This section asks one question. What biaxial strain in the (11-20) plane gives NiO (R-3m) a density of 7.16 g/cm³, within 0.02 g/cm³? Runs with PBEsol in VASP settle it. We can compute results at -2.4, -1.2, 0, +1.2 and +2.4 %, and at no other setting.

The first run, at 0 %, gives 7.09 g/cm³. The value so far is too low. It is known that stretching a crystal usually lowers its density. The next run therefore used -1.2 % and gave 7.17 g/cm³. This is within the tolerance, and the search ends. The runs suggest, by interpolation, that 7.16 g/cm³ is reached exactly at about -1.05 %.